## Matching a wanted mean nearest-neighbour distance among crystals of space group P-3m1

Among 13 crystals of space group P-3m1, we seek one whose mean nearest-neighbour distance is 2.532 Å, within 0.030 Å. Calculations with LDA in SIESTA 5.4.2 check the candidates one at a time. For each candidate, the table shows its known mean atomic mass.

| candidate | mean atomic mass (u) |
|---|---|
| Ba3CaRu2Se9 | 91.00 |
| Y2Ge2Te5 | 106.79 |
| Hf5NbN6 | 89.12 |
| AlIn2N3 | 49.77 |
| GaCCl | 39.06 |
| Pt2TeSe3 | 125.78 |
| PtSn2Se6 | 100.70 |
| ReSeS | 99.08 |
| AlIn2P3 | 58.26 |
| AlIn2As3 | 80.23 |
| Al2Ge2S5 | 39.95 |
| CaLi2ZrO4 | 26.15 |
| BaLi2S2 | 43.07 |

Earlier results for crystals of space group P-3m1 show a pattern. Those with a higher mean atomic mass mostly have a larger mean nearest-neighbour distance. This guides the choice of the next candidate. Al2Ge2S5 comes first. It gives 2.488 Å. That falls short. Next is BaLi2S2, whose mean atomic mass is higher at 43.07 u. The calculation yields 2.553 Å. This crystal is the one that was sought, and the search stops.